### Finding the right band gap among crystals of space group P2_1/c

Using CP2K with PBE, we calculate the band gap of 11 crystals of space group P2_1/c one at a time until one comes within 0.10 eV of 3.52 eV. Before these calculations, all structures were relaxed with PBEsol.

We already know the mean atomic mass of each candidate, collected in the table below.

| candidate | mean atomic mass (u) |
|---|---|
| Sr2CaWO6 | 49.5 |
| BaPTe3 | 110.2 |
| TiWO4 | 49.3 |
| BaPSe3 | 81.0 |
| BaPO3 | 43.3 |
| Cs3AlO3 | 67.7 |
| CaMgO4 | 21.4 |
| PdSeS | 72.5 |
| BaPS3 | 52.9 |
| CsInS3 | 68.8 |
| TaInSe2S2 | 86.3 |

For crystals of space group P2_1/c, a higher mean atomic mass has mostly gone along with a smaller band gap in earlier results. That trend guides which candidate to try.

1. We begin with CsInS3, whose band gap comes out as 2.05 eV.
2. With the result below the target, we try TiWO4, whose mean atomic mass of 49.3 u is lower. Its result is 0.00 eV.
3. Against the rule of thumb, the result for TiWO4 moved away from the target, so the mean atomic mass is clearly not all that counts. The search continues. Since the result is below the target, the next candidate should have a lower mean atomic mass. We pick CaMgO4 (21.4 u), which gives 3.57 eV.

With 3.57 eV, CaMgO4 reaches the target of 3.52 eV, after three runs.